Finding a crystal of a chosen formation energy among crystals that contain boron

Sought: which of 10 crystals that contain boron has a formation energy of -0.9440 eV/atom, within 0.0300 eV/atom. The formation energy is calculated with r2SCAN in the unnamed plane-wave code, one candidate at a time.

Values of volume per atom from earlier calculations are given for each candidate in the table below.

\begin{tabular}{lrr}
\hline
candidate & structure & volume per atom (Å³) \\
\hline
InBSbAs & R3m & 21.8 \\
Ga2InBP4 & P3m1 & 19.4 \\
AlIn2BSb4 & Cm & 29.0 \\
B2SbN & P3m1 & 12.1 \\
Al2GaInBN5 & R3m & 10.7 \\
Ir2B & antifluorite & 12.4 \\
B13C2 & R-3m & 7.4 \\
TiNbB4 & P6/mmm & 8.9 \\
AlGa4BN6 & P3m1 & 10.3 \\
Al2InB3SbAs5 & Cm & 19.8 \\
\hline
\end{tabular}

Previous results for crystals that contain boron indicate that a larger volume per atom mostly comes with a higher formation energy. Candidates were chosen with this in mind.

First candidate: Al2InB3SbAs5. Result: -0.0075 eV/atom. Since the last value exceeds the target, a candidate with a smaller volume per atom is chosen. TiNbB4 (8.9 Å³) gives -0.9543 eV/atom. This crystal meets the target. The search was completed in two runs.